Using r2SCAN in VASP, we search for the pressure at which the lattice parameter a of MoSi2 (I4/mmm) equals 3.197 Å, give or take 0.002 Å. Since calculations could be done at 0, 1.5, 3 and 6 GPa only, the question must be answered among these values.

A first calculation at 3 GPa yields 3.188 Å. At present the result is too low. We know that pressure usually shortens the lattice parameters, and this points towards 0 GPa. That setting gives 3.204 Å.

A straight line through the last two runs reaches the target at about 1.3 GPa. The nearest available setting is 1.5 GPa, which gives 3.196 Å. Since this is within the tolerance of the target value, the search is complete after three runs.

For reference, the table below gathers all the runs, in the order in which they were made.

```
pressure (GPa)  a (Å)
3               3.188
0               3.204
1.5             3.196
```